Among 10 crystals of space group Fmm2 that contain oxygen, we seek one with a band gap of 4.820 eV within 0.100 eV. The calculations use PBEsol as implemented in GPAW, one candidate at a time.

Known values of the formation energy, from earlier calculations, are listed for each candidate in the table.

| candidate | formation energy (eV/atom) |
|---|---|
| Si3SnO8 | -2.3629 |
| La3GeN3O2 | -1.8741 |
| BaZrHfSnO6 | -2.9485 |
| Lu3GeN3O2 | -1.8647 |
| TiSi3O8 | -2.8050 |
| HfSi3O8 | -2.8487 |
| Si3GeO8 | -2.4313 |
| Y3GeN3O2 | -1.9607 |
| Hf3SnO8 | -3.0574 |
| Al4TeSeO2 | -0.8918 |

Earlier results for crystals of space group Fmm2 that contain oxygen show that a higher formation energy mostly goes with a smaller band gap. This trend guides the choice of candidates.

Our first candidate, HfSi3O8, yields 4.938 eV. Since the value is above the target, we try Si3GeO8, with a higher formation energy of -2.4313 eV/atom. This gives 4.787 eV. This lies within the tolerance, so this crystal is the one looked for.